### Finding a crystal with a chosen minimum direct gap among crystals of space group Cmc2_1

Target: a minimum direct gap of 1.84 eV, within 0.20 eV. Candidates: 14 crystals of space group Cmc2_1. I calculate them one by one with rev-vdW-DF2, in Quantum ESPRESSO.

Known mean nearest-neighbour distances of the candidates, from earlier calculations:

```
candidate  mean nearest-neighbour distance (Å)
HBr                                       1.48
ClF3                                      1.72
GeSnO2                                    1.97
HCl                                       1.33
IF3                                       2.02
HgBr2                                     2.51
SnTe                                      2.95
ScHO2                                     1.54
SiTe                                      2.47
HI                                        1.67
HgI2                                      2.68
HgCl2                                     2.36
BrF3                                      1.89
HfGeTe4                                   2.75
```

Among crystals of space group Cmc2_1, a larger mean nearest-neighbour distance has mostly gone with a smaller minimum direct gap in earlier results. This guides my choice.

Starting with HCl: 5.60 eV. The result is above the target, so the next pick has a larger mean nearest-neighbour distance. That is HgBr2, with 2.51 Å, and it gives 2.15 eV. Linear estimate: the target lies near a mean nearest-neighbour distance of 2.62 Å. The closest remaining candidate is HgI2 (2.68 Å), which gives 1.92 eV. HgI2 meets the target with 1.92 eV.